The aim is a crystal with a density of states near the Fermi level of 0.27 states/eV per atom, within 0.02 states/eV per atom, chosen from 9 crystals of four elements. Candidates are calculated one by one with HSE12 in the unnamed code. The crystal structures had been relaxed beforehand with a different method, r2SCAN.

What I have to start with is the mean atomic mass of each candidate, listed below.

| candidate | structure | mean atomic mass (u) |
|---|---|---|
| TaMoCN | Pmm2 | 75.7 |
| TaNbCN | Pmm2 | 75.0 |
| TiTaCN | Pmm2 | 63.7 |
| TaWCN | Pmm2 | 97.7 |
| ZrHf2VN4 | P3m1 | 69.4 |
| TaNbRu3W | P4mm | 126.8 |
| Zr3NbC2N2 | R-3m | 52.3 |
| AlGa3PN3 | P3m1 | 38.6 |
| ZrTaNbRu3 | P4mm | 111.4 |

Among crystals of four elements, a higher mean atomic mass has mostly gone with a higher density of states near the Fermi level in earlier results, so I let that steer the search. My first choice is TiTaCN, with a result of 0.39 states/eV per atom. Too high, then. I move to Zr3NbC2N2, whose mean atomic mass is lower at 52.3 u, and get 0.26 states/eV per atom. This is near enough to 0.27 states/eV per atom, and I take this crystal as the one sought.